**Locating a crystal with a set longitudinal speed of sound among crystals that contain sulfur**

Sought: one of 13 crystals that contain sulfur with a longitudinal speed of sound of 4.288 km/s, within 0.100 km/s. Candidates are calculated one at a time with MACE-MPA-0 in MACE.

For each candidate, the mean nearest-neighbour distance from earlier calculations is:

<table>
<tr><th>candidate</th><th>structure</th><th>mean nearest-neighbour distance (Å)</th></tr>
<tr><td>GaCuHg2Se3S</td><td>Cc</td><td>2.4525</td></tr>
<tr><td>ScAl2GaS6</td><td>R3</td><td>2.4144</td></tr>
<tr><td>Zn5CdSe4S2</td><td>R3</td><td>2.4388</td></tr>
<tr><td>GePb2Se2S</td><td>Immm</td><td>2.8996</td></tr>
<tr><td>MgZnAl4S8</td><td>F-43m</td><td>2.3984</td></tr>
<tr><td>Ca3GeS</td><td>Imma</td><td>2.7839</td></tr>
<tr><td>GaInAg2S4</td><td>I-42m</td><td>2.4103</td></tr>
<tr><td>NbSn3S8</td><td>R-3m</td><td>2.5464</td></tr>
<tr><td>Sn8Pb2Te8SeS</td><td>Cmmm</td><td>3.1149</td></tr>
<tr><td>ZnBeS2</td><td>P3m1</td><td>2.1759</td></tr>
<tr><td>NaLiS2</td><td>P3m1</td><td>2.4644</td></tr>
<tr><td>VGeS4</td><td>I4_1md</td><td>2.3134</td></tr>
<tr><td>Zn3HgSe2S2</td><td>Cm</td><td>2.4289</td></tr>
</table>

The choice is guided by earlier results for crystals that contain sulfur: a larger mean nearest-neighbour distance usually comes with a lower longitudinal speed of sound.

ScAl2GaS6 is calculated first and gives 6.570 km/s.

The value lies above the target, so GePb2Se2S is chosen for its larger mean nearest-neighbour distance, 2.8996 Å. It yields 3.442 km/s.

The last two results, joined by a straight line, suggest a mean nearest-neighbour distance of about 2.7684 Å. The nearest candidate still available is Ca3GeS at 2.7839 Å. It gives 4.362 km/s.

The result is within the tolerance. This crystal is the one sought, found after three runs.